A search among crystals of space group R3m for a wanted elastic constant C44

The question is this. Which of 13 crystals of space group R3m has an elastic constant C44 of 44.7 GPa, within 2.0 GPa? The elastic constant C44 is calculated for one candidate at a time, with PBE in VASP 6.6.1.

The volume per atom of each candidate is known from earlier calculations. The values are listed below.

| candidate | volume per atom (Å³) |
|---|---|
| ScAlN2 | 12.648 |
| Cd5Se4S | 29.047 |
| GaAlP2 | 20.871 |
| Y2ScAlN4 | 12.357 |
| TaMoN | 12.835 |
| NaAsSeS | 22.069 |
| Ga5As4P | 23.135 |
| WSiC2 | 11.776 |
| AlInP2 | 23.506 |
| AlBSbP | 19.844 |
| AlIn4As3P2 | 27.058 |
| ZnSiN2 | 10.780 |
| Ga5As2P3 | 21.962 |

We draw on earlier results for crystals of space group R3m. In these, a larger volume per atom usually comes with a lower elastic constant C44. The search is guided accordingly.

A first calculation, for AlInP2, gives an elastic constant C44 of 33.4 GPa.

This is too low. The next candidate should have a smaller volume per atom. We take Ga5As2P3, with a volume per atom of 21.962 Å³. It gives 41.4 GPa.

A straight line through the two latest results suggests a volume per atom of about 21.325 Å³. Since GaAlP2 lies nearest, at 20.871 Å³, it is calculated next. The value is 43.5 GPa.

The result matches the target of 44.7 GPa. This crystal is the one sought.